## The minimum direct gap of crystals that contain selenium and the choice of a candidate

Which of 13 crystals that contain selenium has a minimum direct gap of 0.4 eV, within 0.1 eV? The minimum direct gap is calculated with PBE+D3(BJ) in the unnamed plane-wave code for one candidate at a time. For each candidate the volume per atom is already known from earlier work of this kind and appears in the table that follows.

```
candidate     structure  volume per atom (Å³)
PtSnSeS3           P3m1                  21.2
WMoSe3S            P3m1                  19.1
In8TeSe6S            Cm                  29.7
Zr2Se3S            P3m1                  23.7
ZrHf2Se6            R-3                  24.3
W2Mo2TeSe7         P3m1                  20.3
HfSn2SeS5          P3m1                  22.8
GaIn3Te2Se2        P3m1                  31.0
Ga3In3Te4Se2         Cm                  31.0
TiSn2SeS5          P3m1                  21.7
ScBiTe2Se           R3m                  28.8
Bi2SeO5            Aem2                  16.1
SeS2                 C2                  23.7
```

Among crystals that contain selenium, a larger volume per atom has mostly gone together with a smaller minimum direct gap in earlier results, and the choice of candidates follows this trend.

The first candidate is Bi2SeO5, whose minimum direct gap comes out as 2.9 eV.

To bring the value down, a crystal with a larger volume per atom is needed. Ga3In3Te4Se2, with 31.0 Å³, gives 0.4 eV.

It is thus the crystal that was looked for.